This search looked for a crystal among 14 crystals of two elements with a maximum zone-centre phonon frequency without LO shift of 244 cm⁻¹, within 30 cm⁻¹. The maximum zone-centre phonon frequency without LO shift was computed one candidate at a time, with PET-OMAD-S in UPET.

For all candidates, the mean atomic mass was already available, as shown in the table.

| candidate | structure | mean atomic mass (u) |
|---|---|---|
| Ni3S2 | R32 | 48 |
| PdTe2 | Pa-3 | 121 |
| AuPt | WC type | 196 |
| Ga9Pb | C2 | 83 |
| NiAs | NiAs type | 67 |
| PdSb2 | Pa-3 | 117 |
| HfGe | zinc blende | 126 |
| Al4Pt | I4/mmm | 61 |
| SrSi2 | P4_332 | 48 |
| Mo6C5 | C2/m | 58 |
| SiC | R-3m | 20 |
| SiO2 | Pa-3 | 20 |
| LuC2 | I4/mmm | 66 |
| Ru11Mo | R32 | 101 |

The choice was guided by earlier results for crystals of two elements, in which a higher mean atomic mass was mostly found together with a lower maximum zone-centre phonon frequency without LO shift.

The first candidate was Mo6C5, with a calculated maximum zone-centre phonon frequency without LO shift of 718 cm⁻¹. To bring the value down, a candidate with a higher mean atomic mass was needed. The choice was PdSb2, at 117 u, and its result was 193 cm⁻¹. To bring the value up, a candidate with a lower mean atomic mass was needed. The choice was Ru11Mo, at 101 u, and its result was 262 cm⁻¹. Since this was close enough to 244 cm⁻¹, this crystal was the one looked for and the search ended after three runs.